This entry records a search for the shear strain between [001] and [110] at which ZnTe (zinc blende) has a minimum direct gap of 2.19 eV, to within 0.01 eV. All runs use HSE06 in the unnamed plane-wave code. The geometries were not relaxed in these calculations but taken from an earlier relaxation with r2SCAN. It should be recorded that runs were possible at 0, +1.5, +3 and +4.5 % and at no other settings.

The initial run at +3 % returned 2.14 eV. As the value is too low and the direction is not yet known, a second point was calculated at +4.5 %. The result was 2.07 eV. A straight line through the last two runs reaches the target at about +1.9 %. The nearest available setting, +1.5 %, gave 2.19 eV. The target is thus met within the tolerance, and the search concludes.